## Locating a wanted longitudinal speed of sound among crystals that contain gallium

This section seeks, among 11 crystals that contain gallium, a crystal whose longitudinal speed of sound equals 4.804 km/s to within 0.060 km/s, with each candidate calculated in turn using PET-OMAD-S as implemented in UPET. For each of the candidates, the mean nearest-neighbour distance is known from previous calculations, as summarised in the table that follows.

| candidate | mean nearest-neighbour distance (Å) |
|---|---|
| Al2Ga2SbAs3 (P-4m2) | 2.49 |
| GaCuSeS (P-4) | 2.31 |
| AlGaIn4Sb6 (P3m1) | 2.75 |
| Ga2AsP (P-4m2) | 2.39 |
| Ga2CuAgSe4 (P1) | 2.39 |
| TaGaC2 (P6_3mc) | 2.02 |
| GaIn2As3 (P3m1) | 2.54 |
| SrGaSiH (P3m1) | 2.10 |
| GaSbP6 (R3m) | 2.31 |
| AlGa2In3Sb6 (C222) | 2.71 |
| AlGaIn2Sb4 (P3m1) | 2.70 |

Previous results for crystals that contain gallium suggest an opposing trend: where the mean nearest-neighbour distance is larger, the longitudinal speed of sound is mostly lower, and the search draws on this.

1. For the first candidate, TaGaC2, the result is 5.353 km/s.
2. Because the value exceeds the target, GaCuSeS is tried next, since its mean nearest-neighbour distance of 2.31 Å is larger. It returns 4.761 km/s.

This crystal thus meets the target of 4.804 km/s, which concludes the search.